The goal is to find, among 9 films with (11-20) faces, one with an electron affinity of 2.84 eV ± 0.07 eV. Each candidate is calculated with PBEsol in the unnamed code.

For each candidate, the band gap is already known from previous calculations:

\begin{tabular}{lrrr}
\hline
candidate & crystal structure & film & band gap (eV) \\
\hline
NaAuSe(11-20) & P6\_3/mmc & 4.4 Å & 0.483 \\
ZnInAsTe(11-20) & R3m & 10.7 Å & 0.803 \\
ZrZnN2(11-20) & P3m1 & 4.9 Å & 1.697 \\
GaAlP2(11-20) & R3m & 11.6 Å & 1.074 \\
Hg5Si2Ge3S5(11-20) & – & 9 Å, Si at the surface & 0.515 \\
ZnTe(11-20) & P6\_422 & 11.4 Å & 0.432 \\
ZnHgTeSe(11-20) & P3m1 & 6.4 Å & 1.518 \\
MgZn2Cd2Te5(11-20) & R3m & 4.5 Å & 2.285 \\
Si3Sn(11-20) & P3m1 & 4.0 Å, H-capped & 2.666 \\
\hline
\end{tabular}

For films with (11-20) faces, earlier results link a larger band gap to a smaller electron affinity in most cases. This trend guides which candidate is tried next. Starting with NaAuSe(11-20), we obtain an electron affinity of 3.14 eV. Since the value is too high, we choose ZnInAsTe(11-20), whose band gap is larger at 0.803 eV. The result is 4.21 eV. This runs against the rule of thumb. The result for ZnInAsTe(11-20) lies further from the target, so the band gap does not tell the whole story. Since the value is too high, we choose MgZn2Cd2Te5(11-20), whose band gap is larger at 2.285 eV. The result is 3.21 eV. That is too high, so a crystal with a larger band gap comes next: Si3Sn(11-20), with a band gap of 2.666 eV. It gives 2.82 eV. With this result, the sought crystal is found and the search is complete.